Which of 9 crystals that contain copper has a Young's modulus of 141 GPa, within 4 GPa? Candidates are calculated one at a time with MACE-MPA-0 in MACE.

The following table gives the volume per atom of every candidate. These values come from earlier calculations.

```
candidate	structure	volume per atom (Å³)
Cu2HgGeS4	P1	20.80
Al2CuRu	P4/mmm	13.41
ZnCd2CuO4	P3m1	14.40
Al2CuPt	P2_1	14.11
MnCoCuPb	F-43m	15.15
Cu4AgSn	C2	14.63
CuAu2Sn3	P-6m2	22.38
Al8Cu3Ir	C2	15.16
ZrZnCu2Se4	I-42m	23.91
```

The choice was guided by earlier results for crystals that contain copper, in which a larger volume per atom mostly comes with a lower Young's modulus.

The first calculation is for Cu2HgGeS4 and gives 39 GPa.

Because the result is too low, Al2CuPt is calculated next, as its volume per atom of 14.11 Å³ is smaller. It gives 143 GPa.

This crystal is therefore the one that was looked for.